**Finding the share of N replaced by As that gives GaN (wurtzite) a target lattice parameter c**

We look for the share of N replaced by As at which GaN (wurtzite) has a lattice parameter c of 5.7792 Å, within 0.0700 Å, and run SOGGA calculations in VASP to find it. For this question, the data set offers runs at 0, 33.3, 50, 83.3 and 100 % and nowhere else.

Starting at 0 %, the calculation gives 5.1693 Å.

The search opens at the extreme setting, and the result falls short of the target. Settings on one side are all that is left, and the next run, at 50 %, yields 5.8119 Å. With this result inside the tolerance, the search is complete.